### Screening crystals that contain sulfur for a target density

This search covers 13 crystals that contain sulfur. The target is a density of 4.169 g/cm³, with a tolerance of 0.100 g/cm³, and I calculate the candidates singly with PET-OMAD-S in UPET. For every candidate I already have the mean atomic mass, given in this table.

| candidate | mean atomic mass (u) |
|---|---|
| LaLuNb2S8 (I-4) | 63.01 |
| ZrHfSi2S2 (P4mm) | 65.00 |
| MgPb2S3 (Pmn2_1) | 89.15 |
| Be3CdSe2S2 (P3m1) | 45.19 |
| GaInS3 (C2/m) | 56.14 |
| Cd3HgTe3S (Pm) | 119.08 |
| Na2ZrWS4 (P-6m2) | 56.16 |
| MgZn2CdSeS3 (Cm) | 55.33 |
| TiVW2S8 (Cmm2) | 60.25 |
| NbCu3S4 (P-43m) | 51.47 |
| SnPbSeS (P4/mmm) | 109.24 |
| Li3PSe2S2 (Fmm2) | 34.23 |
| Cd6Te2Se3S (Cm) | 99.89 |

Earlier results for crystals that contain sulfur show that those with a higher mean atomic mass mostly have a higher density, and I used this to guide my choice.

I started with Cd3HgTe3S. Its density comes out as 6.220 g/cm³.

Above target, so the next candidate is ZrHfSi2S2, with a lower mean atomic mass of 65.00 u. It gives 6.588 g/cm³.

For ZrHfSi2S2 the value moved the wrong way, contrary to what the rule of thumb suggests. So the mean atomic mass does not decide everything, and I carry on. Since the result is too high, I moved to Be3CdSe2S2, whose mean atomic mass is lower at 45.19 u. The result is 4.179 g/cm³.

This crystal meets the target of 4.169 g/cm³, and I stopped the search here.